In this example we want to find the pressure at which the maximum zone-centre phonon frequency without LO shift of ZnS (zinc blende) comes to 308.95 cm⁻¹, within 3.00 cm⁻¹. We answer this with calculations using PBEsol in Quantum ESPRESSO 7.5. Only 0, 2.5, 5, 7.5 and 10 GPa are available as settings for the runs, and any answer must be chosen from among them.

At 0 GPa, the starting point of the search, the result is 280.79 cm⁻¹. Since the first run sat at the edge of the available settings and its value was too low, all remaining candidates lie on one side. Of these, 5 GPa comes next, and it gives 308.49 cm⁻¹. The result lies within the tolerance, which means the search is finished. Reaching 308.95 cm⁻¹ took two runs.